At which strain along [0001] under uniaxial stress does the maximum zone-centre phonon frequency without LO shift of AlInCdO4 (R3m) reach 684.3 cm⁻¹, within 1.0 cm⁻¹? Calculations with PBEsol in the unnamed code are used to answer this question. Within this study, a crystal can be computed at -1.5, -1, -0.5 and 0 % only.

An initial run is made at 0 %, and it gives 667.4 cm⁻¹.

The search began at the very edge of the available settings, and that first result fell short. The next step was therefore -0.5 %, and it produced 675.4 cm⁻¹.

A straight line through the previous two results meets the target at approximately -1.06 %. Running at the nearest available setting, -1 %, gives 683.6 cm⁻¹.

The value is acceptably close to 684.3 cm⁻¹, and no further runs are required.